## A search among crystals of two elements for a chosen minimum direct gap

To find a crystal among 13 crystals of two elements with a minimum direct gap of 3.971 eV, within 0.200 eV, the candidates were calculated one by one with WC, using ABINIT. The crystal structures had been relaxed with PBEsol before these calculations were made.

The search made use of the mean atomic mass, known for every candidate, as listed in the following table.

```
candidate	structure	mean atomic mass (u)
SiO2	Fd-3m	20.03
AgCl	rock salt	71.66
SiO2	P3_221	20.03
CO2	P3_221	14.67
SiO2	I-42d	20.03
SiC	zinc blende	20.05
ZnSe	P6_3mc	72.18
MgO	rock salt	20.15
Cu2O	Pn-3m	47.70
BaTe	rock salt	132.47
GeO2	rutile	34.88
Ga2O3	R-3c	37.49
SiO2	P6_222	20.03
```

In selecting candidates, I relied on the trend found earlier for crystals of two elements: those with a higher mean atomic mass mostly showed a smaller minimum direct gap.

Starting with ZnSe, the minimum direct gap was found to be 1.215 eV.

Since the result was too low, the next candidate was chosen with a lower mean atomic mass. This was MgO (20.15 u), which gave 4.665 eV.

From the last two results, a straight line suggested a mean atomic mass of about 30.62 u. Among those left, GeO2 was nearest at 34.88 u, and its result was 1.514 eV.

No candidate was found to meet the requirement. From the computed values and the search rule, the mean atomic mass of the wanted crystal was expected to lie between 20.15 u and 34.88 u. None of the candidates not yet calculated fell there. The best result remained 4.665 eV, obtained for MgO, after three runs in total.